**In-plane stress of Mn5C2 (C2/c) as a function of biaxial strain in the (001) plane**

At what biaxial strain in the (001) plane does the in-plane stress of Mn5C2 (C2/c) reach -5.3 GPa, within 1.0 GPa? Calculations with MACE-MPA-0 in MACE 0.3.16 answer this. We may pick from -3, -1.5, +1.5 and +3 %. No other setting can be run.

The search begins at +3 %, with a result of 9.7 GPa.

Here the result is too high. It is known that more stretching needs more tensile stress. Following this, we try -1.5 %. It yields -5.5 GPa.

It meets the tolerance. In total the search took two runs.

Exactly -5.3 GPa lies at about -1.44 %, interpolated between runs.